At which biaxial strain in the (010) plane does the density of RhRu (C2) reach 12.33 g/cm³, within 0.02 g/cm³? This section answers the question with r2SCAN calculations in VASP. Calculations are available at -1, -0.5, 0, +0.5 and +1 % and at no other settings.

A first calculation at +1 % yields 12.25 g/cm³. At this point the value is too low. It is known that stretching a crystal usually lowers its density, so the search moves to +0.5 %. The result there is 12.33 g/cm³. This is within the tolerance, so the search ends after two runs.